The search covers 9 crystals of space group Pm and stops at one whose band gap is 2.2 eV, within 0.1 eV. Calculations use PBE in SIESTA 5.4.2, one candidate per run. These calculations start from structures relaxed with another method, PBEsol. Already known for every candidate is the mean atomic mass, listed here:

| candidate | mean atomic mass (u) |
|---|---|
| NiPtMo2Si4 | 69.75 |
| Ge3Sn3N8 | 49.01 |
| HfTa2Mo3C6 | 75.03 |
| HfTi2IrSi4 | 72.35 |
| Al5GaAs6 | 54.51 |
| Ag6WGeS8 | 72.51 |
| Lu4AlGaIn4N10 | 69.80 |
| Y2Sc4GaInN8 | 40.89 |
| YAl2GaN4 | 33.58 |

Earlier results for crystals of space group Pm show that those with a higher mean atomic mass mostly have a smaller band gap. The search uses this to choose the next candidate.

The first run, for Ag6WGeS8, yields a band gap of 0.8 eV.

Too low. The next candidate, Y2Sc4GaInN8, has a lower mean atomic mass of 40.89 u and gives 0.6 eV.

Against expectation, Y2Sc4GaInN8 moves the result away from the target. Since mean atomic mass does not account for everything, the search proceeds. To raise the result, the search moves to a lower mean atomic mass, choosing YAl2GaN4 (33.58 u). Its result is 2.2 eV.

That is within the tolerance, which ends the search with this crystal.